Among 11 crystals of space group Imm2, the aim was to find one whose density of states near the Fermi level is 0.34 states/eV per atom, give or take 0.02 states/eV per atom. Each candidate was calculated in turn with rSCAN, using VASP. I should mention that the crystal structures were relaxed beforehand with PBEsol, not with the method used here. The mean atomic mass of each candidate, which was already available, is shown in the table that follows.

```json
[
  {"candidate": "CoPt", "mean atomic mass (u)": 127.0},
  {"candidate": "CaMgCuO3", "mean atomic mass (u)": 29.3},
  {"candidate": "TaNb3N4", "mean atomic mass (u)": 64.5},
  {"candidate": "ZrHfNbN3", "mean atomic mass (u)": 67.4},
  {"candidate": "CdHg2TeSe2", "mean atomic mass (u)": 133.2},
  {"candidate": "La2InSi2Pb", "mean atomic mass (u)": 109.3},
  {"candidate": "ZrTiNbN3", "mean atomic mass (u)": 45.7},
  {"candidate": "SiGe3Sn2", "mean atomic mass (u)": 80.6},
  {"candidate": "NiPt", "mean atomic mass (u)": 126.9},
  {"candidate": "HfTiCrN3", "mean atomic mass (u)": 53.4},
  {"candidate": "La2HgSi2Pb", "mean atomic mass (u)": 123.6}
]
```

Among crystals of space group Imm2, a higher mean atomic mass usually goes with a higher density of states near the Fermi level, at least in earlier results. That steered which candidates I picked.

1. The search began with HfTiCrN3, giving 0.30 states/eV per atom.
2. Being below the target, this pointed towards a higher mean atomic mass, so I took TaNb3N4 next, with a mean atomic mass of 64.5 u, and got 0.17 states/eV per atom.
3. So TaNb3N4 broke the rule of thumb by moving away from the target, and the mean atomic mass isn't all that matters. The search carries on from here. With the result too low, I turned to ZrHfNbN3, which has a higher mean atomic mass (67.4 u), and obtained 0.31 states/eV per atom.
4. That is too low, so the next candidate had a higher mean atomic mass: SiGe3Sn2, at 80.6 u. It gave 0.03 states/eV per atom.
5. SiGe3Sn2 went the wrong way, contrary to the rule of thumb, which shows that the mean atomic mass is not the whole story. Being below the target, this pointed towards a higher mean atomic mass, so I took La2HgSi2Pb next, with a mean atomic mass of 123.6 u, and got 0.35 states/eV per atom.

So this is the crystal in question, and the search ended after five runs.